Search of films that contain caesium for a target minimum direct gap

Which of 8 films that contain caesium has a minimum direct gap of 2.596 eV within 0.100 eV? Candidates are calculated one at a time with LDA in VASP. For each candidate, mean nearest-neighbour distance is already available from earlier calculations:

```
candidate,crystal structure,film,mean nearest-neighbour distance (Å)
CsPbBr3(010),Pnma,4.5 Å,2.979
CsTl2Cl3(110),–,"8 Å, Tl at the surface",3.260
CsSc3Au2Te6(110),C2/m,12.0 Å,2.802
CsAg2Cl3(110),–,"8 Å, Ag at the surface",2.972
CsICl2(11-20),R-3m,9.0 Å,2.761
CsRb2Cl3(110),–,"8 Å, Rb at the surface",3.332
CsCl(110),CsCl type,8.4 Å,3.413
Cs2ICl(11-20),R-3m,10.0 Å,3.376
```

For films that contain caesium, earlier results show that those with a larger mean nearest-neighbour distance mostly have a larger minimum direct gap. The next candidate is chosen on this basis.

The search starts with Cs2ICl(11-20), which gives 3.603 eV.

Since the value exceeds the target, CsTl2Cl3(110) is chosen next for its smaller mean nearest-neighbour distance of 3.260 Å. Result: 2.587 eV.

This is the crystal sought, and the search ends.